This report covers a search among 16 films that contain germanium for a density of states near the Fermi level of 0.477 states/eV per atom within 0.020 states/eV per atom. Each candidate is calculated separately with PBEsol in Quantum ESPRESSO 7.5.

Table of mean nearest-neighbour distances for all candidates, taken from earlier calculations:

| candidate | crystal structure | film | mean nearest-neighbour distance (Å) |
|---|---|---|---|
| Fe3Ge(111) | Cu3Au type | 4.1 Å | 2.44 |
| Si3Ge5C2(11-20) | R3m | 5.4 Å | 2.10 |
| TiSiGe(010) | C2/c | 16.7 Å | 2.55 |
| HfTiCu2Ge2(100) | I4mm | 3.7 Å | 2.52 |
| Si2GeC(11-20) | R3m | 5.1 Å | 2.06 |
| PdPtSiGe(010) | Pmc2_1 | 12.2 Å | 2.44 |
| MnCoGe(11-20) | P6_3/mmc | 8.0 Å | 2.39 |
| Ti2SiGe(010) | C2/m | 5.5 Å | 2.59 |
| MnNi2Ge(110) | Heusler | 8.1 Å | 2.43 |
| HfNiGe2(100) | Pmn2_1 | 5.8 Å | 2.51 |
| Nb2GeAsP2(100) | – | 8 Å, Ge at the surface | 2.41 |
| WSiGe(100) | I4mm | 6.5 Å | 2.57 |
| Ni4PtSi2Ge(100) | – | 9 Å, Pt at the surface | 2.31 |
| MgMnGe(100) | P4/nmm | 3.8 Å | 2.50 |
| SrFePdGe2(100) | I-4m2 | 8.5 Å | 2.54 |
| GeSnPbC(11-20) | P3m1 | 6.1 Å | 2.19 |

Among films that contain germanium, a larger mean nearest-neighbour distance has mostly gone with a higher density of states near the Fermi level in earlier results, and the search uses this to choose the next candidate.

The search begins with Si3Ge5C2(11-20), for which the result is 0.394 states/eV per atom. The value falls short of the target. Next is Ni4PtSi2Ge(100), which has a larger mean nearest-neighbour distance (2.31 Å). Result: 0.495 states/eV per atom. That matches the target of 0.477 states/eV per atom, so this crystal is the one sought. The search is complete after two runs.